This report covers a search among 8 films with (0001) faces for a work function of 3.266 eV within 0.070 eV. Each candidate is calculated separately with PBE in VASP.

For each candidate, the mean nearest-neighbour distance from earlier calculations is as follows.

| candidate | crystal structure | film | mean nearest-neighbour distance (Å) |
|---|---|---|---|
| TiCoO3(0001) | R-3 | 9.3 Å | 1.90 |
| Ni(0001) | hcp | 18.4 Å | 2.48 |
| TcW(0001) | – | 9 Å, W at the surface | 2.70 |
| LuSc(0001) | – | 11 Å, Sc at the surface | 3.24 |
| Fe3Re(0001) | P6_3/mmc | 4.0 Å | 2.39 |
| WSn2(0001) | P6_222 | 5.0 Å | 2.77 |
| Cs(0001) | hcp | 17.6 Å | 5.45 |
| GaCu3(0001) | P6_3/mmc | 6.4 Å | 2.62 |

Among films with (0001) faces, a larger mean nearest-neighbour distance has mostly gone with a smaller work function in earlier results, and the search uses this to choose the next candidate.

Starting with Fe3Re(0001), the calculated work function is 5.057 eV. Above target. The next candidate, LuSc(0001), has a larger mean nearest-neighbour distance of 3.24 Å and returns 3.226 eV. That matches the target of 3.266 eV, so this crystal is the one sought. The search is complete after two runs.